For TiC (rock salt), the share of Ti replaced by Hf is to be found at which the heat capacity at 300 K equals 17.46 J/(K·mol of atoms) within 0.09 J/(K·mol of atoms). To this end, a series of calculations is performed in UPET with PET-OMAD-S. Runs were possible at 0, 25, 50, 75 and 100 % only, and the discussion below is confined to these settings.

The first calculation, at 75 %, gives 19.16 J/(K·mol of atoms). Because the value is too high and one run does not show which way to move, a second setting, 100 %, is tried. The result there is 19.38 J/(K·mol of atoms).

Because the direction of the last step was wrong, the following run is placed at 50 %, on the other side, and yields 18.81 J/(K·mol of atoms). The previous step brought the value closer to the target without reaching it. Continuing in the same direction, a run at 0 % yields 17.50 J/(K·mol of atoms). The deviation from the target is within the tolerance. The search is accordingly complete after four runs.

All calculations discussed in this section are summarised below in chronological order.

\begin{tabular}{lr}
\hline
share replaced (\%) & isobaric heat capacity at 300 K (J/(K·mol of atoms)) \\
\hline
75 & 19.16 \\
100 & 19.38 \\
50 & 18.81 \\
0 & 17.50 \\
\hline
\end{tabular}